**Work function of Al3Cu (C2/m) as a function of thickness of a film with (010) faces**

The aim is to establish the thickness of a film with (010) faces for which the work function of Al3Cu (C2/m) lies within 0.02 eV of 3.96 eV. To this end, runs at several settings were made with PBE in SIESTA. The crystal structures had previously been relaxed with PBEsol, and these calculations were made on the relaxed structures. Calculations can be performed only at the following settings: 4.2, 5.6, 7 and 8.4 Å.

At 4.2 Å, the starting point, the result is 4.17 eV.

The first run used a setting at one end of the available range, and its result was too high. Only settings on one side therefore remain, and the next run uses 5.6 Å, which gives 4.15 eV.

Although the change moved toward the target, it fell short, so the search proceeds further, to 7 Å. The result there is 3.95 eV.

This value lies within the tolerance, so no further runs are needed.